The task: find the isotropic strain at which SnTe (rock salt) has a band gap of 0.24 eV, within 0.01 eV. We calculate with r2SCAN in the unnamed plane-wave code. Here the calculation accepts only a few settings, namely -1.05, 0, +0.17, +1.05, +1.49, +1.72, +2.01, +5.32 and +5.85 %.

A first calculation at 0 % gives 0.13 eV. We fall short of the target, but one point does not tell us which way to move. A second run at +1.72 % gives 0.28 eV. A straight line through the last two runs reaches the target at about +1.26 %. The nearest available setting is +1.05 %, which gives 0.23 eV. We are now within the tolerance, so no further run is needed. The search takes three runs in total.